The task is to find the pressure that brings the Fermi velocity of TiTaRu2 (Heusler) to 3.552 ×10⁵ m/s within 0.010 ×10⁵ m/s. I use PBE in GPAW 26.7.0 for each run. For the calculations, I am limited to 0, 3, 6 and 12 GPa.

My first calculation is at 3 GPa, and the result is 3.484 ×10⁵ m/s. The result falls short of the target. I do not yet know the direction, so I try 12 GPa next, giving 3.675 ×10⁵ m/s. A straight line through the last two runs reaches the target at about 6.2 GPa. The nearest available setting is 6 GPa, which gives 3.549 ×10⁵ m/s. With this I have met the target of 3.552 ×10⁵ m/s after three runs.